## Setting the volume per atom of Li8VO6 (R-3) through the choice of biaxial strain in the (0001) plane

Target: a volume per atom of 8.54 Å³ for Li8VO6 (R-3), give or take 0.02 Å³. The setting to find is the biaxial strain in the (0001) plane. Calculations are done with PBE in VASP. The available settings are -2, -1, 0, +1 and +2 %. There are no runs at any other setting.

First run, at -1 %: 8.19 Å³.
The value so far is too low. Since stretching a crystal usually gives it more volume, the next setting to try is 0 %, on the side that this points to. It gives 8.30 Å³.
A linear estimate from the last two runs gives about +2.2 %. The closest available setting is +2 %, and it gives 8.53 Å³.
That is within the tolerance, so the search stops here.